Using HSEsol+SOC in the unnamed plane-wave code, we searched for the share of Sr replaced by Ba that brings the density of Sr4CaO5 (I4/m) to 4.89 g/cm³, with a tolerance of 0.05 g/cm³. The set of settings we were able to run comprises 0, 25, 50, 75 and 100 % and nothing else.

The first run, at 50 %, gave 5.39 g/cm³. Since the value was above the target and one run alone gave no indication of direction, we tried 100 % next and obtained 5.83 g/cm³.

The value moved away from the target, so we went back past the earlier setting to 0 % and obtained 4.89 g/cm³. That is close enough to the target of 4.89 g/cm³, and no further runs were needed.